Goal: find the shear strain between [100] and [001] at which the minimum direct gap of Li2CdSiTe4 (I-4) is 1.733 eV, give or take 0.004 eV. The calculations are done with PBE in GPAW. Only a fixed set of settings is available for runs, namely 0, +2.25, +4.5 and +6.75 %.

At +6.75 %, the first calculation gives 1.637 eV. With the first run at one end of the range and its value too low, the remaining choices all lie on one side. Running +2.25 % gives 1.725 eV. The step helped but did not get us there, so we push on to 0 %, which gives 1.734 eV. This falls inside the tolerance, so the search is finished.